**A target band gap among crystals of space group R3m**

We are looking among 8 crystals of space group R3m for one with a band gap of 0.73 eV, give or take 0.10 eV. Each candidate is calculated separately with HSE06 in VASP 6.6.1. Before these calculations, the structures had been relaxed with PBEsol. The mean atomic mass of each candidate is already known and listed here.

```
candidate   mean atomic mass (u)
ScInN2                      46.9
AlIn3Sb3As                 101.5
GePbSeS                     97.7
MgSnSeS                     63.5
ScAlBi2O6                   58.6
MgZnTeSe                    74.1
GeSn3O8                     46.4
Si3Ge7                      59.3
```

Earlier results for crystals of space group R3m show that those with a higher mean atomic mass mostly have a smaller band gap. We use this to choose the next candidate. Starting with ScInN2, we get 2.29 eV. Since that is too high, we choose MgZnTeSe, with a higher mean atomic mass of 74.1 u, and obtain 1.51 eV. Fit a straight line to the last two results and the target falls at a mean atomic mass of roughly 101.3 u. We take AlIn3Sb3As, with 101.5 u, and get 0.75 eV. That is close enough to 0.73 eV. This crystal is the answer, and the search took three runs.